The question is which biaxial strain in the (0001) plane brings the strain normal to the plane of WSe2 (P6_3/mmc) to -0.30 %, within 0.06 %. Calculations with PBE+D3(BJ) in VASP 6.6.1 answer it. The available settings are -1.6, -0.8, +0.8 and +1.6 %. No others can be run.

First setting: +1.6 %. Result: -0.60 %. So far the result is too low. Since a crystal that is stretched in a plane usually gets thinner across it, the next setting is -0.8 %. It gave 0.32 %. The linear estimate from the last two runs is about +0.82 %. The closest setting on offer is +0.8 %. The result is -0.30 %. The result lies within the tolerance. No further runs are needed.